The search described here concerns the strain along [110] under uniaxial stress at which the mean nearest-neighbour distance of Ge3Sn (P-4m2) attains 2.530 Å, allowing a deviation of 0.001 Å. It relies on calculations with GFN1-xTB, run in tblite. Results can be obtained at -1, 0, +1 and +2 %, and at no other settings.

The first run, at 0 %, gives 2.532 Å.

It is known that stretching a crystal usually moves its atoms apart. As the value at this stage is too high, the search proceeds to -1 %, which gives 2.530 Å.

The target is thereby reached within the tolerance, and the search closes after two runs.